At what pressure does Li2CuCl3 (P-3m1) have a lattice parameter c of 8.2276 Å, within 0.0200 Å? Calculations with PBEsol in Quantum ESPRESSO 7.5 answer this. Runs exist for 0, 3, 6 and 9 GPa only.

At 0 GPa, the starting point, the result is 8.6295 Å. At this point the value is too high. From physics, pressure usually shortens the lattice parameters, so 6 GPa comes next, with a result of 8.3447 Å. The last two runs, joined by a straight line, point to roughly 8.5 GPa. 9 GPa is the closest setting available and yields 8.2388 Å. Here the result is close enough to 8.2276 Å to fall within the tolerance, which ends the search.